Identifying, among films that contain zinc, a crystal of given surface energy

Among 16 films that contain zinc, one with a surface energy of 1.6 J/m² to within 0.1 J/m² is sought. Candidates are calculated one after another, using MACE-MPA-0+D3(BJ) in MACE.

For each candidate, the mean nearest-neighbour distance from earlier calculations is given in the following table.

\begin{tabular}{lrrr}
\hline
candidate & crystal structure & film & mean nearest-neighbour distance (Å) \\
\hline
Mg5ZnO6(010) & Cmmm & 19.0 Å & 2.10 \\
Mg2ZnCdO4(11-20) & P3m1 & 6.6 Å & 1.96 \\
ZrZnO3(11-20) & R3c & 7.9 Å & 1.99 \\
ZnHg2SeS2(11-20) & P3m1 & 4.2 Å & 2.42 \\
ZnPbO2(010) & P2\_1/m & 5.5 Å & 1.95 \\
MgZn4O5(110) & I4/mmm & 4.3 Å & 2.13 \\
ZnSe2(110) & Pa-3 & 4.4 Å & 2.43 \\
ZnHgS2(11-20) & R3m & 5.9 Å & 2.36 \\
ZnSnO3(10-11) & R-3 & 8.8 Å & 2.00 \\
Mg2Zn3O5(100) & C2/m & 13.6 Å & 2.08 \\
ZnCdO2(010) & Pmc2\_1 & 6.1 Å & 1.99 \\
ZnO(11-20) & wurtzite & 4.9 Å & 1.92 \\
ZnHg4Te5(100) & I-4m2 & 7.0 Å & 2.75 \\
ZnSiO3(100) & C2/m & 5.0 Å & 1.76 \\
Zn2CdSe3(10-10) & P6\_3mc & 7.1 Å & 2.46 \\
Zn4CdSe5(100) & I-4m2 & 4.1 Å & 2.42 \\
\hline
\end{tabular}

Among films that contain zinc, a larger mean nearest-neighbour distance has in earlier results mostly gone with a lower surface energy, and the choice is made accordingly.

The first calculation, for Zn4CdSe5(100), gives 0.4 J/m². With the value too low, the next choice is ZnSiO3(100), whose mean nearest-neighbour distance of 1.76 Å is smaller. The calculation gives 1.6 J/m². This meets the target within the tolerance, and the crystal sought is thus identified.